## Finding a crystal with a set Young's modulus among crystals that contain zirconium

Which of these 12 crystals that contain zirconium has a Young's modulus of 256 GPa, to within 10 GPa? We work through them one at a time with PET-OMat-S in UPET. From earlier calculations we already know the formation energy of every candidate. Here they are:

```
candidate     structure  formation energy (eV/atom)
Zr4Ta2NiGe2        Amm2                     −0.4058
Zr2Ti2Si5Ge3         C2                     −0.4838
Zr2NbC         P6_3/mmc                     −0.3510
ZrNb6N7            R-3m                     −1.0367
ZrTi2Nb2N5          R3m                     −1.4260
Zr3VN4             Cmmm                     −1.5613
Zr2TaCo2Si3      Cmc2_1                     −0.7945
ZrNi6Si3Ge3       P-6m2                     −0.4184
Zr3CN2           I4/mmm                     −1.5539
ZrHf2C2N           P3m1                     −1.3156
ZrInFeAu           P4mm                     −0.2090
Zr2Hf2TiN5         R-3m                     −1.7984
```

To pick candidates we lean on earlier results for crystals that contain zirconium: those with a higher formation energy mostly have a lower Young's modulus.

Our first calculation is for ZrNi6Si3Ge3: 180 GPa. The result is below the target. We move to a lower formation energy and pick Zr2TaCo2Si3 (−0.7945 eV/atom), which gives 254 GPa. That is close enough to 256 GPa, and this crystal is the one we were after.